PET-OMat-S calculations in UPET are used to find the strain along [100] under uniaxial stress at which the transverse strain of FeCoB2 (I-4m2) equals 0.15 % to within 0.03 %. Runs are available at -1, -0.5, +0.5 and +1 % and at no other settings.

The first run, at +1 %, gives −0.31 %.

The value obtained so far is too low. Since a crystal that is stretched in one direction usually shrinks across it, the next run uses −0.5 %, which gives 0.16 %.

This is within the tolerance, so the search is complete.